The question is which of the 13 crystals of space group Pm that contain sulfur reaches a minimum direct gap of 1.03 eV within 0.03 eV. Each candidate gets its own calculation with HSE06@PBE in GPAW 26.7.0. The structures were not relaxed with the method used here. They were relaxed with PBE+D3(BJ) first. The mean atomic mass of each candidate is listed below. These values are already known.

| candidate | mean atomic mass (u) |
|---|---|
| Ga3InSe2S2 | 68.26 |
| ZrPtSe2S2 | 84.73 |
| W4SeS7 | 86.56 |
| Ga8Se5S3 | 65.55 |
| Bi2Sb2Te2SeS3 | 109.18 |
| Al8Se5S3 | 44.18 |
| WMo3Te2Se3S3 | 88.33 |
| Ga8Te3Se3S2 | 77.60 |
| In8Se5S3 | 88.10 |
| W2Mo2SeS7 | 71.91 |
| Bi4Te3Se2S | 140.87 |
| Al4Te2SeS | 59.27 |
| GaIn3Se3S | 85.39 |

In crystals of space group Pm that contain sulfur, mean atomic mass and minimum direct gap mostly move in opposite directions, according to earlier results. So a higher mean atomic mass points to a smaller minimum direct gap. This guides the choice.

The first calculation, for Al4Te2SeS, gives 1.56 eV. This is above the target. A candidate with a higher mean atomic mass is needed, and WMo3Te2Se3S3 (88.33 u) is chosen. It gives 1.33 eV. That is too high. The next candidate has a higher mean atomic mass. It is Bi2Sb2Te2SeS3, at 109.18 u, and it gives 1.22 eV. The value is too high. So the next pick is Bi4Te3Se2S, whose mean atomic mass is higher, at 140.87 u. It gives 1.02 eV. This crystal is the one sought. No further candidates need checking.